# Finding the biaxial strain in the (001) plane that gives AlInPt (half-Heusler) a target volume per atom

You vary the biaxial strain in the (001) plane for AlInPt (half-Heusler) until its volume per atom comes to 19.60 Å³ within 0.03 Å³. The calculations run in VASP 6.6.1 with PBEsol. For this task, you pick your runs from 0, +1.2, +2.4 and +3.6 % and from nothing else.

Run one uses 0 % and returns 19.45 Å³. The current value is too low. From physics we know that stretching a crystal usually gives it more volume, so +2.4 % is the sensible next choice. It yields 19.81 Å³. A straight line through the two latest points meets the target at roughly +1.0 %. At +1.2 %, the nearest setting, the result is 19.62 Å³. With this result the search is complete.